Among 13 crystals that contain tin, a crystal with a band gap of 1.1 eV, within 0.1 eV, is sought. Candidates are calculated one after another with HSE06@PBE, using GPAW. Prior to these calculations, the structures had been relaxed with PBEsol.

The mean atomic mass is already known for each candidate and is listed in the following table.

```
candidate            structure  mean atomic mass (u)
Na4SnS4                P-42_1c                 37.66
Mg4HfSi2SnN8                P1                 35.17
MgSn3O4                 P2_1/m                 55.55
Cs2SnPbIBr5               Pmmm                111.81
SnS2                    P6_222                 60.94
GeSn3O8                   C2/m                 46.40
Si2GeSnO8                 Cmm2                 31.29
Cs2SnI4Cl2              I4/mmm                107.00
BaSnO3                    Imma                 60.81
HfSnPb2O6                 P4mm                 80.76
ZrSnO3        cubic perovskite                 51.59
Si2SnC3                  I-4m2                 35.15
Si4GeSnN8                   P1                 29.70
```

For crystals that contain tin, the band gap is mostly smaller where the mean atomic mass is higher, according to earlier results. This relation informs the selection.

The first crystal taken up is ZrSnO3, and its band gap is found to be 2.7 eV. As the value is too high, a candidate with a higher mean atomic mass is selected, namely HfSnPb2O6, with 80.76 u. Its result is 3.5 eV. The result for HfSnPb2O6 departs from the expected trend and lies further from the target. This indicates that the mean atomic mass alone does not govern the outcome. The search proceeds nonetheless. Because the result lies above the target, the choice falls on a crystal with a higher mean atomic mass, namely Cs2SnPbIBr5 (111.81 u). The calculated value is 1.1 eV. With this result inside the tolerance, the search identifies this crystal as the one sought.